Which of 10 crystals that contain indium has a transverse speed of sound of 2.29 km/s, within 0.09 km/s? The transverse speed of sound is calculated for one candidate at a time with PET-OMAD-S in UPET 0.3.1. The mean atomic mass of each candidate is already known:

```
candidate   structure  mean atomic mass (u)
In5SbAs4         Imm2                 99.55
InB3N4          P-43m                 25.41
LaSc4InN6        C2/m                 43.13
Al4InP5           R3m                 37.76
Al2In2Sb3P        R3m                 84.98
AlInAs2         P-4m2                 72.91
Ga3InSb4         Pmm2                101.38
Sc6InSnC2       Fm-3m                 52.73
AlIn3As4        P-4m2                 83.89
YSc2In3N6        P3m1                 50.61
```

In earlier results for crystals that contain indium, those with a higher mean atomic mass mostly showed a lower transverse speed of sound. Candidates are chosen with this in mind.

For Ga3InSb4, the first candidate, the transverse speed of sound comes out as 2.07 km/s. Since the value is too low, In5SbAs4 follows, with its lower mean atomic mass of 99.55 u. The result is 2.04 km/s. Contrary to the rule of thumb, In5SbAs4 departs further from the target, showing that mean atomic mass does not decide alone. To raise the result, Al2In2Sb3P, with a lower mean atomic mass of 84.98 u, is calculated next: 2.12 km/s. From the last two results, a linear estimate gives a mean atomic mass of about 54.02 u. The closest candidate left is Sc6InSnC2 (52.73 u), which gives 4.22 km/s. A straight line through the last two results puts the target at a mean atomic mass of about 82.37 u. Of those left, AlIn3As4 comes nearest (83.89 u) and gives 2.23 km/s. This crystal is therefore the one sought, and the search ends.